**Tuning the minimum direct gap of SiGe (zinc blende) by thickness of a hydrogen-capped film with (110) faces**

The aim is to find the thickness of a hydrogen-capped film with (110) faces that brings the minimum direct gap of SiGe (zinc blende) to 1.139 eV, to within 0.040 eV. Calculations use AM05 in SIESTA. All crystal structures used here come from an earlier relaxation with PBEsol. Runs can only be done at 5.9, 9.8, 13.7 and 17.6 Å.

A first run at 13.7 Å returns 0.953 eV. That is too low, and one run does not show which way to go, so a second run follows at 17.6 Å. It gives 0.869 eV.

Turning back to the other side, a run at 5.9 Å returns 1.591 eV. Next comes 9.8 Å, between 5.9 Å and 13.7 Å, where the target lies. It gives 1.120 eV. That is close enough to the target of 1.139 eV, and the search stops here.

The runs described above are listed below in the order they were made.

\begin{tabular}{lr}
\hline
thickness (Å) & minimum direct gap (eV) \\
\hline
13.7 & 0.953 \\
17.6 & 0.869 \\
5.9 & 1.591 \\
9.8 & 1.120 \\
\hline
\end{tabular}